I am looking for the strain along [111] under uniaxial stress at which the volume per atom of AlRu (CsCl type) comes to 13.214 Å³ (within 0.010 Å³), using PET-OMAD-S in UPET 0.3.1. For this question I am limited to the settings -1, 0, +1 and +2 %, and I cannot place runs between them.

My first calculation was at 0 %. The result is 13.153 Å³.

The value so far was too low. Since stretching a crystal usually gives it more volume, I moved to +1 %, on the side this points to, and obtained 13.220 Å³.

With that, the target of 13.214 Å³ is met within the tolerance, after two runs in total.